## Determination of the pressure at which VCo2MoSi2 (P-4m2) attains a specified lattice parameter a

This entry documents a search for the pressure at which VCo2MoSi2 (P-4m2) attains a lattice parameter a of 3.838 Å (tolerance 0.002 Å), using PBE in VASP. Calculations are available only at the following settings: 0, 1.5, 3, 4.5 and 6 GPa.

Starting at 0 GPa, the value obtained is 3.876 Å. As pressure usually shortens the lattice parameters, and the value obtained so far was too high, the search continued with 3 GPa. The result was 3.857 Å. A linear estimate from the last two results places the target near 6.0 GPa. The closest setting, 6 GPa, gives 3.839 Å. With this result the target of 3.838 Å is met within the tolerance, and the search ends.

A complete list of the runs described above follows, arranged in the order of execution.

```
pressure (GPa)  a (Å)
0               3.876
3               3.857
6               3.839
```